In this example we have 12 crystals that contain silver and want to find one whose Young's modulus is 32.3 GPa, within 3.0 GPa. The Young's modulus is calculated for one candidate at a time, using PET-OMAD-S in UPET 0.3.1.

Earlier calculations have already provided the formation energy for every candidate, as shown in the table below.

| candidate | formation energy (eV/atom) |
|---|---|
| MgAg2SnSe4 (I-42m) | -0.44 |
| InAgI2 (I4/mcm) | -0.42 |
| Y3Zn2Ag (P-3m1) | -0.35 |
| K3AgBr4 (Pm-3m) | -1.40 |
| SrGa2Ag3 (P6/mmm) | -0.27 |
| Al2CuAg (P-6m2) | -0.10 |
| MgAg (CsCl type) | -0.24 |
| Li4AlAgSn2 (C2/m) | -0.26 |
| CuAgAu4Sn6 (R3) | -0.14 |
| LiAgS (Pnma) | -0.61 |
| NaAgS (Cmcm) | -0.57 |
| AgMo (P4/nmm) | 0.39 |

For crystals that contain silver, earlier results suggest that a higher formation energy usually goes together with a higher Young's modulus. This gives us a useful hint about which candidate to try next. Our first choice is K3AgBr4. Its Young's modulus turns out to be 21.8 GPa. That falls short of the target, so we move to a higher formation energy and calculate LiAgS (-0.61 eV/atom). The result is 30.3 GPa. This crystal therefore meets the target of 32.3 GPa within the tolerance, and the search stops after two runs.